The lattice parameter a of GaIn5P6 (Pm) as a function of share of P replaced by As

For GaIn5P6 (Pm), the share of P replaced by As is sought at which the lattice parameter a comes to 7.1723 Å, with a tolerance of 0.0100 Å. Each run uses MACE-MPA-0+D3(BJ) as implemented in MACE. The available runs are restricted to the settings 0, 33.3, 50, 83.3 and 100 %.

Starting at 100 %, the calculation returns 7.4230 Å. Because the initial run was made at the extreme setting and its value was too high, the search could continue in one direction only. At 83.3 % the value is 7.3784 Å. From the last two runs, a linear estimate puts the target at approximately 6 %. The next run is therefore at 0 %, the nearest setting available, and gives 7.1693 Å. This meets the target within the tolerance, and the search is concluded.